**Tuning the lattice parameter a of InCuO2 (P4mm) through the pressure**

The question here is which pressure brings the lattice parameter a of InCuO2 (P4mm) to 3.9806 Å within 0.0050 Å, and we address it with PBE in Quantum ESPRESSO. Runs were possible at 0, 2, 4 and 8 GPa and at no other settings, which limits the question to these points.

A first calculation at 4 GPa gives 3.9505 Å.

The value so far was too low. Because pressure usually shortens the lattice parameters, the next run used 2 GPa, which gave 3.9715 Å.

Since the last change was in the right direction but too small, we go further to 0 GPa and obtain 3.9960 Å.

Neither 0 GPa nor 2 GPa meets the target within the tolerance, even though these neighbouring settings give results on either side of 3.9806 Å. The smaller deviation belongs to 2 GPa, which gives 3.9715 Å, while a straight line between the two results reaches the target near 1.3 GPa.